Which of the 15 crystals that contain carbon has a mean nearest-neighbour distance of 2.2288 Å? A result within 0.0300 Å is accepted, and the mean nearest-neighbour distance is obtained for each candidate separately from PET-OMAD-S calculations in UPET 0.3.1.

Below, each candidate is listed together with its known mean atomic mass.

| candidate | structure | mean atomic mass (u) |
|---|---|---|
| SnPb2C | P-4m2 | 136.28 |
| Hf2PC | R-3m | 99.99 |
| TiTaC2 | R3m | 63.21 |
| ZrTa3C4 | C2/m | 85.26 |
| ZrHfC2 | Cm | 73.43 |
| Sc3SnC | Pm-3m | 53.12 |
| TiSiC2 | P3m1 | 24.99 |
| Y3PbC | Pm-3m | 97.19 |
| NbVSiC | R3m | 45.99 |
| Ti3VCN | Imm2 | 36.76 |
| VSi3C4 | P3m1 | 22.91 |
| Hf2CN | P-3m1 | 95.75 |
| Li2CO3 | C2/c | 12.31 |
| TiW3C2N2 | P3m1 | 81.43 |
| TaPC2 | R3m | 58.99 |

Earlier results for crystals that contain carbon show that those with a higher mean atomic mass mostly have a larger mean nearest-neighbour distance. This is used to guide the choice of the next candidate.

The first candidate chosen is Ti3VCN. Its mean nearest-neighbour distance is calculated as 2.0153 Å.

This is too low, so a crystal with a higher mean atomic mass is taken next: TiTaC2, whose mean atomic mass is 63.21 u. It gives 2.0487 Å.

A value below the target calls for a crystal with a higher mean atomic mass. The choice falls on ZrTa3C4 (85.26 u), which yields 2.2212 Å.

This crystal meets the target within the tolerance, and no further candidates are examined after three runs.